For ZrS2 (CdI2 type) I look for the number of layers that brings the electron affinity to 4.84 eV within 0.01 eV. The runs are HSE06@PBE calculations done in GPAW 26.7.0. Before these calculations I relaxed the crystal structures with a different method, PBE+D3(BJ). Calculations can be done at 1, 2, 3 and 5 layers and at no other settings.

A first calculation at 5 layers yields 4.97 eV. I began at an extreme setting, and the value came out too high. That leaves the settings on a single side, and of these I take 3 layers next. The result is 4.94 eV. That moved toward the target without reaching it. I continue in the same direction to 1 layer and get 4.84 eV. The result falls inside the tolerance, and I stop the search at this point.